### Reaching a target volume per atom in Si2GeO6 (C2) by varying the biaxial strain in the (001) plane

We want the biaxial strain in the (001) plane at which Si2GeO6 (C2) has a volume per atom of 13.36 Å³. A deviation of up to 0.05 Å³ is acceptable. The calculations use PBEsol in VASP 6.6.1. Runs are available only at -2.4, -1.2, 0, +1.2 and +2.4 %.

The first run, at 0 %, gives 13.08 Å³. So far the value is too low. We know that stretching a crystal usually gives it more volume. The search therefore moves to +2.4 %. The result is 13.61 Å³. A straight line through the last two runs reaches the target at about +1.3 %. The nearest available setting is +1.2 %. It gives 13.35 Å³. That result is close enough to the target of 13.36 Å³. The search stops here.